Using PBEsol in SIESTA, we calculate the mean nearest-neighbour distance of 12 crystals of space group P-6m2 one by one until one reaches 2.622 Å within 0.030 Å.

For guidance, the table gives the mean atomic mass of every candidate, already known.

| candidate | mean atomic mass (u) |
|---|---|
| ZrTaC2 | 74.0 |
| ZnCdO2 | 52.4 |
| VMoN2 | 43.7 |
| LuAuSi | 133.3 |
| TiVGe2 | 61.0 |
| CaPbP | 92.8 |
| La4P2S3 | 79.3 |
| Na2TlBC2 | 47.5 |
| Na4SrCO | 29.7 |
| Ti4AlGeC2 | 39.4 |
| Pt4Si3Ge3 | 108.2 |
| Lu2ScGaS6 | 65.7 |

The choice is guided by earlier results for crystals of space group P-6m2: there, a higher mean atomic mass mostly means a larger mean nearest-neighbour distance. The first candidate is VMoN2, with a mean nearest-neighbour distance of 2.092 Å. Below target. The next candidate, Pt4Si3Ge3, has a higher mean atomic mass of 108.2 u and gives 2.510 Å. Linear estimate from the last two results: mean atomic mass about 125.5 u. Nearest remaining: LuAuSi, with 133.3 u, giving 2.650 Å. This crystal is therefore the one looked for. Search complete after three runs.